The electron affinity of 9 single layers that contain oxygen is calculated one candidate at a time, with LDA in GPAW, until one reaches 1.37 eV within 0.20 eV. Before these calculations, each structure was relaxed with r2SCAN+D3(BJ). For each candidate, the band gap from earlier calculations is:

```
candidate  band gap (eV)
CaH2O2             4.492
MgH2O2             3.317
TeSeO6             2.649
Hg4TeSO8           2.204
AlClO              5.836
CdMoTeO6           3.050
ZnCdH4O4           2.195
AlHO2              4.903
PtO2               1.612
```

Among single layers that contain oxygen, those with a larger band gap have mostly had a smaller electron affinity in earlier results, and the search uses this.

For CdMoTeO6, the first candidate, the electron affinity is 5.13 eV. Too high. Next is a crystal with a larger band gap: AlHO2, at 4.903 eV. It gives 0.91 eV. The last two results, joined by a straight line, suggest a band gap of about 4.701 eV. The nearest candidate still available is CaH2O2 at 4.492 eV. It gives 0.67 eV. Against the rule of thumb, CaH2O2 moved the result away from the target. The band gap does not decide alone. Since the value is too low, we pick MgH2O2 with its smaller band gap (3.317 eV) and obtain 1.32 eV. This is within the tolerance, and the search stops at this crystal after four runs.